**Search over strain along [110] under uniaxial stress for a target Fermi velocity in TiAl3 (I4/mmm)**

Task: find the strain along [110] under uniaxial stress at which the Fermi velocity of TiAl3 (I4/mmm) reaches 4.67 ×10⁵ m/s, within 0.02 ×10⁵ m/s. Calculations use PBE in SIESTA. The available settings are limited to -2, -1, 0, +1 and +2 %, and no runs are possible in between.

Run 1 at +2 %: 4.36 ×10⁵ m/s. Setting 0 % was chosen next. The first run, at the end of the available range, had given a value below the target, which leaves only settings on one side. The run with 0 % gives 4.57 ×10⁵ m/s. A straight line through the last two runs reaches the target at about -1.0 %. The nearest available setting, -1 %, gives 4.68 ×10⁵ m/s. The search ends at -1 %, where the value is 4.68 ×10⁵ m/s. Three runs were needed.